The Debye temperature of crystals that contain oxygen compared with a target value

Which of 10 crystals that contain oxygen has a Debye temperature of 745 K, within 20 K? The Debye temperature is calculated for one candidate at a time, with MACE-MPA-0+D3(BJ) in MACE. Earlier calculations provide the volume per atom of every candidate. The values are shown below.

<table>
<tr><th>candidate</th><th>structure</th><th>volume per atom (Å³)</th></tr>
<tr><td>Li3TaNb2O9</td><td>Cm</td><td>12.68</td></tr>
<tr><td>MgZnSi2O6</td><td>R3</td><td>8.97</td></tr>
<tr><td>Ca2Al7GaO14</td><td>P1</td><td>12.70</td></tr>
<tr><td>SiGeSn2O8</td><td>I-4</td><td>10.22</td></tr>
<tr><td>BaSrSeO</td><td>P4/mmm</td><td>26.74</td></tr>
<tr><td>AlGaIn2O6</td><td>P-6m2</td><td>11.42</td></tr>
<tr><td>Sr2TaBiO6</td><td>C2/m</td><td>14.97</td></tr>
<tr><td>Y2ScAlO6</td><td>P-6m2</td><td>12.74</td></tr>
<tr><td>Mg2SiGeO6</td><td>R3</td><td>9.34</td></tr>
<tr><td>Mg2Zn5O7</td><td>R3m</td><td>12.09</td></tr>
</table>

Among crystals that contain oxygen, a larger volume per atom has mostly been found together with a lower Debye temperature in earlier results, and the selection was guided accordingly.

1. For the first candidate, Li3TaNb2O9, a value of 347 K is found.
2. With the result too low, MgZnSi2O6 is taken next, as its volume per atom of 8.97 Å³ is smaller. It gives 753 K.

The target of 745 K is matched within the tolerance by this crystal, and the search was closed after two runs.